Here the aim was an effective electron mass of 0.289 mₑ, within 0.010 mₑ, among 13 crystals that contain aluminium. Each candidate was calculated in turn at the PBEsol level in Quantum ESPRESSO 7.5.

Earlier calculations provide the minimum direct gap for every candidate, as given below.

```
candidate	minimum direct gap (eV)
Al2InP3 (P3m1)	1.83
YAlO3 (Imma)	4.37
Al5As4P (R3m)	1.95
MgZnAl4Se8 (F-43m)	1.67
Al2GaIn2N5 (R3m)	0.71
Al2GaSbAs2 (I-4m2)	0.91
AlGa2In2P5 (Imm2)	1.20
Sc2AlGaN4 (P4/mmm)	0.72
Al2PbTe4 (I422)	0.88
Sc2AlInO6 (R3)	3.88
CdAl2O4 (Cmcm)	2.87
Al3SbAsP (Cm)	0.78
AlInS3 (R3c)	1.72
```

In earlier results for crystals that contain aluminium, those with a larger minimum direct gap were mostly found to have a larger effective electron mass, and the candidates were selected accordingly. We began with Al2GaIn2N5, whose effective electron mass comes out as 0.126 mₑ. The result falls short of the target. Moving to a larger minimum direct gap, we calculated AlInS3 (1.72 eV) and obtained 0.141 mₑ. Next, CdAl2O4 was chosen for its larger minimum direct gap of 2.87 eV, since the previous value was too low. It yields 0.296 mₑ. This crystal is therefore the one sought, and the search ended after three runs.